Using PET-OMAD-S in UPET 0.3.1, we searched among 9 crystals of space group Pm for one whose Young's modulus is 150.0 GPa, allowing a deviation of 10.0 GPa, and calculated the candidates one by one.

The volume per atom of each candidate is known from earlier calculations and is listed in the table below.

| candidate | volume per atom (Å³) |
|---|---|
| TiNbMo2Si8 | 13.880 |
| In8As7P | 27.895 |
| Al4GaIn5As6P4 | 24.349 |
| HfTiSi4N8 | 11.815 |
| Cu4BiSb3S8 | 20.285 |
| Ti3VSi2Ge2 | 14.615 |
| Al3GaInB3N8 | 9.242 |
| GaInSeS | 22.607 |
| Zr3TiNb2N6 | 10.956 |

Within crystals of space group Pm, earlier results show the volume per atom and the Young's modulus moving in opposite directions for the most part, with a larger volume per atom mostly meaning a lower Young's modulus, and this informed the order of the search. A first calculation, for TiNbMo2Si8, yielded a Young's modulus of 219.4 GPa. This is too high, so we turned next to a crystal with a larger volume per atom, namely Cu4BiSb3S8, whose volume per atom is 20.285 Å³. It gave 69.8 GPa. From a linear estimate based on the last two results we expected the target near a volume per atom of 16.851 Å³, so we took Ti3VSi2Ge2, the closest remaining candidate at 14.615 Å³, and obtained 207.0 GPa. Taken together, the results so far and the rule that guided the search place the wanted crystal at a volume per atom between 14.615 Å³ and 20.285 Å³, yet none of the untried candidates falls in that range, so the search ends here without a match. The closest result was that of Ti3VSi2Ge2, at 207.0 GPa.